Finding the biaxial strain in the (001) plane that gives PbZrO3 (Amm2) a chosen mean nearest-neighbour distance

Let us ask at what biaxial strain in the (001) plane the mean nearest-neighbour distance of PbZrO3 (Amm2) equals 2.0999 Å, allowing a tolerance of 0.0009 Å. The answer comes from calculations with PET-OMat-S, made in UPET 0.3.1. We are restricted to the settings -3, -2, -1 and 0 %, since these are the only ones for which calculations can be run.

The search starts at 0 %, where the calculation gives 2.1125 Å. It helps here to recall that stretching a crystal usually moves its atoms apart. The value obtained so far is too high, so the next run uses -1 %, on the side this indicates, and yields 2.1065 Å. A straight line through the last two points meets the target at about -2.1 %. The nearest available setting, -2 %, yields 2.1001 Å. That is within the tolerance, and the search stops here.